Using PBE in VASP 6.6.1, we look for the strain along [010] under uniaxial stress at which the uniaxial stress of Li2ScTaS4 (P2/m) equals 3.754 GPa to within 0.400 GPa. We can run the calculation at -3, -1.5, +1.5 and +3 %, and at no other setting.

Our starting point is -3 %, which gives -4.341 GPa. The result so far is too low, and more stretching needs more tensile stress. On that basis the search continues with -1.5 %, which returns -2.073 GPa. Drawing a straight line through the last two results, we expect the target at about +2.4 %. The nearest setting we can use is +3 %, and it gives 3.619 GPa. That is close enough to the target of 3.754 GPa, and the search stops after three runs.